# Finding the biaxial strain in the (001) plane that gives Si4SnC5 (Imm2) its wanted mean nearest-neighbour distance

We ask at which biaxial strain in the (001) plane the mean nearest-neighbour distance of Si4SnC5 (Imm2) reaches 1.8953 Å, within 0.0008 Å, and answer this with calculations using PBEsol in ABINIT 10.8.3. Only the settings -1, -0.5, 0, +0.5 and +1 % enter the calculations, so the answer must come from among them.

At 0 %, the first calculation yields 1.9037 Å. The current result is too high, and stretching a crystal usually moves its atoms apart. The next run therefore uses −0.5 % and yields 1.8997 Å. Drawing a straight line through the two latest results puts the target near −1.05 %. At −1 %, the closest setting on offer, the result is 1.8957 Å. The value now falls within the tolerance, which ends the search after three runs.